We look for the thickness of a film with (100) faces that brings the maximum atomic spin moment of AlFe2B2 (Cmmm) to 2.093 μB, with a tolerance of 0.008 μB, using r2SCAN calculations in VASP 6.6.1. Structural relaxation was done beforehand, with PBEsol. The runs are restricted to 4.3, 5.8, 7.2 and 8.7 Å, and no other settings can be used.

A first run at 8.7 Å yields 1.931 μB. At the extreme setting the value is too low. With no setting further out to try, the search has to continue on the opposite side, and 5.8 Å is the next candidate. Its result is 2.048 μB. Not far enough yet, so the next run goes further, to 4.3 Å. The result is 2.095 μB. That is within the tolerance, so the search finishes after three runs.